The aim is the biaxial strain in the (110) plane at which NaGdGa6 (P4/mmm) has a density of 6.44 g/cm³, to within 0.01 g/cm³. Calculations use CHGNet 0.3.0 in the chgnet package. Runs are restricted to -4.5, -3, -1.5 and 0 %, and the search is confined to these settings.

At 0 %, the first calculation gives 6.31 g/cm³. It is known that stretching a crystal usually lowers its density. Because the current value is too low, the next run used -1.5 % and obtained 6.36 g/cm³.

A straight line through the last two runs reaches the target at about -3.9 %. The nearest available setting, -4.5 %, gives 6.46 g/cm³. With the target between the results at -4.5 % and -1.5 %, the run at -3 % follows and gives 6.41 g/cm³. The search ends without a match. The target of 6.44 g/cm³ lies between the results for -4.5 % and -3 %, which are adjacent settings, yet both miss the tolerance. Of the two, -4.5 % comes closest with 6.46 g/cm³. Linear interpolation puts the target near -3.9 %.

The table below lists every run described above, in the order in which they were made.

| strain (%) | density (g/cm³) |
|---|---|
| 0 | 6.31 |
| -1.5 | 6.36 |
| -4.5 | 6.46 |
| -3 | 6.41 |